Which of the crystals of space group P4/mmm that contain oxygen has the wanted density

We seek, among 14 crystals of space group P4/mmm that contain oxygen, one with a density of 9.504 g/cm³ (tolerance 0.200 g/cm³). Candidates are calculated one by one with r2SCAN+rVV10 in the unnamed code. The table gives the known mean atomic mass of each candidate.

```
candidate,mean atomic mass (u)
HfNbPb2O6,78
Ba2NbInO6,58
TaInPb2O6,81
CaHf2PbO6,70
TiFePb2O6,61
Ca3CdO4,37
Sr2ZrNbO6,46
Ba2TaBiO6,76
HfAl2PbO6,54
ZnPb3O4,94
BaSn2PbO6,68
Ca3MnO4,30
HfTiPb2O6,74
Ba2ZrTiO6,51
```

For crystals of space group P4/mmm that contain oxygen, earlier results show the density is mostly higher where the mean atomic mass is higher. That points the way.

Candidate 1 is TiFePb2O6, with a density of 8.678 g/cm³. Below target, so the next candidate has a higher mean atomic mass. This is BaSn2PbO6, at 68 u, giving 8.221 g/cm³. Against expectation, BaSn2PbO6 moved away from the target. The mean atomic mass is therefore not decisive on its own. The search continues. Since the value falls short of the target, we choose a higher mean atomic mass: TaInPb2O6 (81 u), which gives 9.774 g/cm³. A straight line through the last two results puts the target at a mean atomic mass of about 79 u. Of those left, HfNbPb2O6 is nearest (78 u) and gives 9.518 g/cm³. That matches the target within the tolerance, and the search is complete after four runs.